It was to be determined which of 10 crystals of space group P4/mmm that contain ruthenium has a mean nearest-neighbour distance of 2.527 Å within 0.010 Å. Candidates were calculated one after the other using SIESTA at the LDA level.

The following table lists the candidates together with their known mean atomic mass.

```
candidate	mean atomic mass (u)
Co2PdRuSi8	45.84
Pt3Ru	171.58
Al4Ni2AgRu	54.28
Sr2TiRuO6	42.02
RuW	142.45
Al3Ni2Ru	49.90
NiAgRu2	92.18
Co2PtRuSi8	53.22
TiNbRu2	85.73
Co2NiRuSi8	41.86
```

For crystals of space group P4/mmm that contain ruthenium, it was found earlier that the mean nearest-neighbour distance is mostly larger where the mean atomic mass is higher. This trend is used in selecting candidates.

The search was started with RuW. Its mean nearest-neighbour distance was found to be 2.715 Å. A result above the target was obtained, so NiAgRu2 was selected, having a lower mean atomic mass of 92.18 u. The calculation gave 2.567 Å. A linear estimate from the last two results placed the target at a mean atomic mass of about 78.59 u. The nearest candidate left was TiNbRu2 (85.73 u), which gave 2.637 Å. Contrary to the rule of thumb, the result for TiNbRu2 departed from the target. The mean atomic mass alone is thus insufficient as a guide, and the search was continued. Since the last result was too high, a candidate with a lower mean atomic mass was taken. For Al4Ni2AgRu (54.28 u), 2.530 Å was obtained. This crystal meets the tolerance and is recorded as the result of the search, which required four runs.